Screening cadmium-doped crystals by their substitution energy

The task is to find, among 13 cadmium-doped crystals, one with a substitution energy of 6.67 eV (within 0.08 eV). Candidates are calculated one by one using PBEsol in VASP 6.6.1.

We have the distance to the site's neighbours for all candidates from earlier calculations. They are listed here.

```
candidate	crystal structure	defect	mean distance to neighbours (Å)
Li11Mg	P-6m2	Cd-doped, cell of 48 atoms	3.0067
In2AsP	P3m1	Cd-doped, cell of 36 atoms	2.5718
AlIn3As3P	P3m1	Cd-doped, cell of 32 atoms	2.5557
Al7GaN8	Cmmm	Cd-doped, cell of 32 atoms	2.2083
Lu2MgS4	spinel	Cd-doped, cell of 28 atoms	2.5169
Al4CuIr	I422	Cd-doped, cell of 24 atoms	3.0051
BiVO4	I4_1/amd	Cd-doped, cell of 36 atoms	2.4391
InSe	Pnnm	Cd-doped, cell of 32 atoms	2.7337
AlGaInP3	P3m1	Cd-doped, cell of 36 atoms	2.5397
Al4CuRu	R-3m	Cd-doped, cell of 24 atoms	2.6067
Al2Ga3Sb5	R3m	Cd-doped, cell of 30 atoms	2.7485
Ni3Sn	P6_3/mmc	Cd-doped, cell of 24 atoms	2.6333
ZnAl2	P-3m1	Cd-doped, cell of 24 atoms	2.8821
```

Among cadmium-doped crystals, a larger distance to the site's neighbours has mostly gone with a lower substitution energy in earlier results. That guides the choice here. The search opens with Cd-doped BiVO4, whose substitution energy is 2.61 eV. Since the result is too low, we turn to Cd-doped Al7GaN8, which has a smaller distance to the site's neighbours (2.2083 Å). It gives 6.65 eV. This crystal meets the target, and we stop.